Which of 12 tin-doped crystals has a substitution energy of 1.80 eV, within 0.10 eV? We calculate the substitution energy candidate by candidate with MACE-MPA-0 in MACE 0.3.16.

We take the distance to the site's neighbours of each candidate from earlier calculations and collect it in the table below.

```
candidate,crystal structure,defect,mean distance to neighbours (Å)
BiSbTe2S,–,"Sn-doped, sheet, cell of 20 atoms",2.9340
Al3GaO6,R3,"Sn-doped, cell of 40 atoms",2.0890
Al10WMo,P312,"Sn-doped, cell of 36 atoms",2.8371
Nb3Ga3N8,Pm,"Sn-doped, cell of 28 atoms",2.0793
AlPt2,Pnma,"Sn-doped, cell of 24 atoms",2.7736
AlNi,CsCl type,"Sn-doped, cell of 32 atoms",2.6979
Bi2Sb2Te4SeS,–,"Sn-doped, sheet, cell of 20 atoms",3.1083
TiNiSi,Pnma,"Sn-doped, cell of 24 atoms",2.6459
InAgAu3,P3m1,"Sn-doped, cell of 30 atoms",3.1195
MgZn5O6,Cm,"Sn-doped, cell of 36 atoms",2.2443
GaInN2,P3m1,"Sn-doped, cell of 36 atoms",2.1293
KNbO3,Amm2,"Sn-doped, cell of 40 atoms",2.1057
```

Among tin-doped crystals, a larger distance to the site's neighbours has mostly gone together with a lower substitution energy in earlier results, and the search makes use of this.

Candidate one is Sn-doped AlNi, which yields 3.70 eV.

Since the result is too high, we go to a larger distance to the site's neighbours: Sn-doped InAgAu3, at 3.1195 Å, gives 0.08 eV.

From a linear estimate through the last two points, the target lies at a distance to the site's neighbours of about 2.9192 Å. Sn-doped BiSbTe2S, at 2.9340 Å, comes closest and returns 0.06 eV.

With Sn-doped BiSbTe2S we move away from the target despite its distance to the site's neighbours. We keep searching. Since the result is too low, we go to a smaller distance to the site's neighbours: Sn-doped AlPt2, at 2.7736 Å, gives 1.72 eV.

With its value inside the tolerance around the target of 1.80 eV, this crystal completes the search after four runs.